Our task concerns RuGe2 (Cmce). We look for the biaxial strain in the (001) plane at which its strain normal to the plane is -1.337 %, within 0.300 %. The calculations use PBEsol and run in Quantum ESPRESSO 7.5. Only the following settings can be chosen for a run: -2, -1, +1 and +2 %.

First we try -2 %. We obtain 3.179 %. The current value is too high. Here the physics helps, since a crystal that is stretched in a plane usually gets thinner across it. The next setting is therefore +1 %. It gives -1.396 %. This result is within the tolerance. No more runs are needed. If we interpolate between the runs, we can go one step further. Exactly -1.337 % would be reached near +0.96 %.